## Band gap across crystals that contain magnesium

The question is which of 10 crystals that contain magnesium has a band gap of 3.62 eV, within 0.10 eV. I calculated the band gap for one candidate at a time, with PBEsol in SIESTA. I took structures that had already been relaxed with PBE. The mean atomic mass is already known for each candidate. Here it is:

\begin{tabular}{lr}
\hline
candidate & mean atomic mass (u) \\
\hline
MgZnO2 (Cmmm) & 30.42 \\
BaSrMg4Bi4 (P-3m1) & 115.81 \\
Mg2Sn2As3 (R3m) & 72.97 \\
MgCr4FeO8 (Imm2) & 29.72 \\
MgZn4Te4Se (Imm2) & 87.52 \\
Mg4CdO5 (R-3m) & 28.96 \\
Mg2Ga3InO8 (R-3m) & 35.76 \\
MgIn2O4 (spinel) & 45.42 \\
K2MgSiO4 (F-43m) & 24.32 \\
MgZrAl2O6 (R32) & 26.55 \\
\hline
\end{tabular}

Earlier results tell us something about crystals that contain magnesium. When the mean atomic mass is higher, the band gap is mostly smaller. I relied on that.

MgZn4Te4Se came first. Its band gap is 1.25 eV. The result is below the target. I moved to a crystal with a lower mean atomic mass, MgZrAl2O6 with 26.55 u. It comes out at 3.66 eV. MgZrAl2O6 meets the target with 3.66 eV. That took two runs.